Which of 14 crystals of space group P4/mmm that contain oxygen has a maximum zone-centre phonon frequency without LO shift of 947 cm⁻¹, within 10 cm⁻¹? To find out, we calculate the maximum zone-centre phonon frequency without LO shift with PET-OMat-S in UPET, one candidate at a time.

We can start from earlier results, which give the following values of bulk modulus for the candidates.

| candidate | bulk modulus (GPa) |
|---|---|
| Sr2MnCrO6 | 141 |
| BaHfTi2O6 | 166 |
| TiNbPb2O6 | 173 |
| PrAlSO2 | 140 |
| WSO6 | 154 |
| LaVSO2 | 125 |
| GaPb2SbO6 | 143 |
| LaFeSO2 | 121 |
| CsYV2O6 | 161 |
| W2MoO9 | 211 |
| CsYZr2O6 | 150 |
| La2NiGeO6 | 167 |
| La2VCuO6 | 164 |
| Sr2VPtO6 | 165 |

Earlier results for crystals of space group P4/mmm that contain oxygen offer a useful guide: those with a higher bulk modulus mostly have a higher maximum zone-centre phonon frequency without LO shift as well. TiNbPb2O6 goes first, and its maximum zone-centre phonon frequency without LO shift comes out at 589 cm⁻¹. Since the value falls short, we look for a higher bulk modulus and choose W2MoO9, with 211 GPa. Its result is 945 cm⁻¹. So this is the crystal we set out to find, and it took two runs to get there.